Target mean nearest-neighbour distance for Si2GeSnO8 (Pmmm): a search over strain along [010] under uniaxial stress

The question addressed is which strain along [010] under uniaxial stress gives Si2GeSnO8 (Pmmm) a mean nearest-neighbour distance of 1.847 Å to within 0.001 Å. The answer comes from a series of PBEsol calculations in VASP 6.6.1. No runs can be made between the listed settings, which are 0, +0.8, +1.6 and +2.4 %.

At 0 %, the starting point, the result is 1.840 Å. It is known that stretching a crystal usually moves its atoms apart. With the value so far too low, the workflow continues on the side this indicates and calculates +0.8 %, which yields 1.844 Å. A linear estimate based on the last two runs gives about +1.40 %, and the run at the nearest available setting, +1.6 %, results in 1.847 Å. The run at +1.6 % gives 1.847 Å, which meets the target of 1.847 Å. In total, three runs were needed.

For reference, the runs described so far are listed below in the order in which they were performed.

```
strain (%)	mean nearest-neighbour distance (Å)
0	1.840
0.8	1.844
1.6	1.847
```